We calculate the mean nearest-neighbour distance of 13 crystals of space group P2/m one after another, with optB88-vdW in CP2K, until one lands within 0.020 Å of 2.388 Å. The mean atomic mass of every candidate is already known:

\begin{tabular}{lr}
\hline
candidate & mean atomic mass (u) \\
\hline
ZrHfTi2Te8 & 116 \\
Sn4Te2SeS & 105 \\
ZnHgPb6Se8 & 134 \\
Ge4Te2SeS & 82 \\
Si3Ge & 39 \\
Hf3GeO8 & 61 \\
TaPtTe2Se2 & 132 \\
ZrWSe4 & 98 \\
GeSeS & 61 \\
TaReW2S8 & 83 \\
TaPtSe4 & 115 \\
ZrWS4 & 67 \\
TaPtTe4 & 148 \\
\hline
\end{tabular}

In crystals of space group P2/m, a higher mean atomic mass usually comes with a larger mean nearest-neighbour distance, according to earlier results. The search relies on this.

For Sn4Te2SeS, the first candidate, the calculation gives 3.076 Å.

The result exceeds the target. We move to a lower mean atomic mass and pick Si3Ge (39 u), which gives 2.375 Å.

That is within the tolerance, so this crystal is the one sought. The search stops here.